Among 14 crystals of three elements, we seek one with a Debye temperature of 419.66 K, allowing a deviation of 6.00 K. Each candidate is calculated separately with EAM, using LAMMPS 22 Jul 2025.

Before any calculation of the target property, the mean atomic mass of every candidate was already available, as listed below.

| candidate | mean atomic mass (u) |
|---|---|
| Al2Cu4Pt (R3m) | 71.9 |
| Ti2TaCo3 (Cm) | 75.6 |
| CoNiPd2 (Pmmm) | 82.6 |
| CoNi4Cu (Cm) | 59.5 |
| Co2NiCu (R3m) | 60.0 |
| Co2Cu2Ag (R3m) | 70.6 |
| Ta3WMo2 (Amm2) | 153.1 |
| Co5AgPd (P2_1/m) | 72.7 |
| AlCu2Pt (I-4m2) | 87.3 |
| CoNi2Cu (Cmmm) | 60.0 |
| FeCoPt2 (R-3m) | 126.2 |
| Fe2CoAg (Pmmm) | 69.6 |
| FeCo5Pt6 (Cmmm) | 126.7 |
| Fe2Ni3Pt3 (P-4m2) | 109.1 |

The choice of candidates followed a trend seen in earlier results for crystals of three elements, where a higher mean atomic mass mostly comes with a lower Debye temperature. For Co2NiCu, the first crystal tried, the result is 410.97 K. The value falls short, so CoNi4Cu is calculated next, as its mean atomic mass of 59.5 u is lower. This gives 422.01 K. With this the search ended, since this crystal meets the target of 419.66 K, after two runs in total.